### Finding a prescribed formation energy within crystals that contain selenium

Which of 8 crystals that contain selenium has a formation energy of -0.540 eV/atom, to within 0.009 eV/atom? To answer this, the formation energy is calculated for one candidate at a time, with rVV10 in the unnamed plane-wave code.

As a guide, the table below shows the mean atomic mass of each candidate, known beforehand.

| candidate | structure | mean atomic mass (u) |
|---|---|---|
| Zr3HfSe12 | Cm | 87 |
| In2SeS | P6_3mc | 85 |
| NbMoTeSe3 | P3m1 | 92 |
| GaGeBi3Se7 | P3m1 | 110 |
| MgSnSe2 | P4/nmm | 75 |
| SnSe | Pnma | 99 |
| WMo3Se8 | Imm2 | 92 |
| ZnPbSe2 | P-6m2 | 108 |

For crystals that contain selenium, previous results indicate that the formation energy is mostly higher where the mean atomic mass is higher. The search makes use of this when choosing the next crystal.

The first candidate is Zr3HfSe12, whose formation energy comes out as -1.009 eV/atom.

That is too low, so the next candidate is a crystal with a higher mean atomic mass: GaGeBi3Se7, whose mean atomic mass is 110 u. It gives -0.342 eV/atom.

From the last two results, a straight line suggests a mean atomic mass of about 103 u. The remaining candidate closest to this is SnSe (99 u), giving -0.470 eV/atom.

Since the value exceeds the target, the next candidate should have a lower mean atomic mass. This is NbMoTeSe3, at 92 u, which yields -0.548 eV/atom.

That matches the target, -0.540 eV/atom, and the search ends here.